Using non-SCC DFTB in DFTB+, we will search for the biaxial strain in the (0001) plane at which the volume per atom of SiO2 (P6_422) comes to 13.013 Å³, allowing a deviation of 0.010 Å³. In this tutorial, the only settings we can run are -2.4, -1.6, -0.8 and 0 %.

Our first try is at -2.4 %, and it gives 12.761 Å³. So far the value is too low. Since stretching a crystal usually gives it more volume, the next setting should lie on the side this points to, so we try -1.6 %. It gives 12.851 Å³. From the last two runs, a linear estimate puts the target at roughly -0.16 %. We take 0 %, the nearest available setting, and obtain 13.018 Å³. We are now within the tolerance, which ends the search after three runs.